Finding a target longitudinal speed of sound among crystals of space group Pmm2 that contain arsenic

Calculations in UPET 0.3.1 with PET-MAD-S 1.6 give the longitudinal speed of sound of one candidate at a time. The search covers 15 crystals of space group Pmm2 that contain arsenic. The target is 5.11 km/s, within 0.10 km/s.

Known beforehand is the mean atomic mass of each candidate:

```
candidate,mean atomic mass (u)
Al4SbAsP2,45.82
Ga4SbAsP2,67.19
GaTlAsP,95.00
Al5GaSb5As,74.03
In4SbAsP2,89.74
B4SbAsP2,37.73
Al4SbAs3,56.81
In4B4As3P5,55.13
Al2In2SbAs3,78.77
GaBAsP,46.61
AlGaIn2Bi2As2,111.77
GaIn3Sb3As,106.80
Al2SbAs,62.66
Ca2Li2AsP,33.32
Al4AsP3,34.47
```

We can use a trend here. Earlier results for crystals of space group Pmm2 that contain arsenic show that the longitudinal speed of sound is mostly lower where the mean atomic mass is higher. This points to the next candidate.

The first candidate is GaTlAsP. Its longitudinal speed of sound comes out at 4.03 km/s. That is too low. So a crystal with a lower mean atomic mass comes next: Al5GaSb5As, whose mean atomic mass is 74.03 u. It gives 4.59 km/s. Linear estimate: mean atomic mass near 54.56 u. Of the remaining crystals, In4B4As3P5 is closest (55.13 u). The calculation gives 5.72 km/s. The linear estimate is a mean atomic mass of about 65.33 u. Nearest among the rest is Ga4SbAsP2, with 67.19 u. Its result is 4.96 km/s. Next comes a linear estimate: a mean atomic mass of about 64.81 u. That points to Al2SbAs, whose mean atomic mass is 62.66 u. It gives 5.07 km/s. The result matches 5.11 km/s within the tolerance. The search among the crystals stops here.